# Target volume per atom of Sr3HfTiO7 (I4mm): scan over biaxial strain in the (110) plane

The task was to find the biaxial strain in the (110) plane at which the volume per atom of Sr3HfTiO7 (I4mm) reached 13.307 Å³, within 0.040 Å³. This was answered with calculations using PET-OMAD-S in UPET 0.3.1. Only the settings -2, -1, 0, +1 and +2 % were accessible to the calculations.

Starting at 0 %, the calculation returned 13.632 Å³. The value at that point was too high. Since stretching a crystal usually gives it more volume, the next run used −2 %, which gave 13.282 Å³. This was within the tolerance, and the search ended there. Interpolation between the runs placed the exact value of 13.307 Å³ at about −1.86 %.